# Finding the pressure that gives Ga2TeSe (R3m) a chosen volume per atom

To find the pressure at which Ga2TeSe (R3m) has a volume per atom of 25.6 Å³ within 0.1 Å³, runs at several settings are calculated with PBE+D3(BJ) in VASP. Calculations are available only at 0, 1, 2 and 3 GPa.

At 0 GPa, the first calculation gives 27.2 Å³.
The value found up to this point is too high. Pressure lowers the volume per atom, so the search moves to 2 GPa, where the result is 25.6 Å³.
The target is reached within the tolerance, and the search finishes here.